Among 8 crystals that contain sodium, one is sought whose entropy at 298 K is 36.03 J/(K·mol of atoms), within 0.80 J/(K·mol of atoms). Each candidate is calculated in turn, using LDA in VASP. For each candidate, the volume per atom is already known from earlier calculations. The following table gives these values.

```
candidate     structure  volume per atom (Å³)
Na2S       antifluorite                 21.63
Na3Sb             Fm-3m                 24.49
NaCoO2             R-3m                  8.92
NaYSe2             R-3m                 24.00
NaInO2             R-3m                 11.95
NaYS2              R-3m                 21.27
Na5Li3Te4         P-43m                 27.12
NaRhO2             R-3m                 10.31
```

Among crystals that contain sodium, the volume per atom and the entropy at 298 K mostly rise together. So a larger volume per atom points to a higher entropy at 298 K. This guides the next choice. The first candidate is Na5Li3Te4. Its entropy at 298 K comes out as 37.06 J/(K·mol of atoms). The value is too high. So the search moves to a smaller volume per atom. The next candidate is NaYSe2 (24.00 Å³), which gives 36.49 J/(K·mol of atoms). So this crystal meets the target of 36.03 J/(K·mol of atoms). The search stops.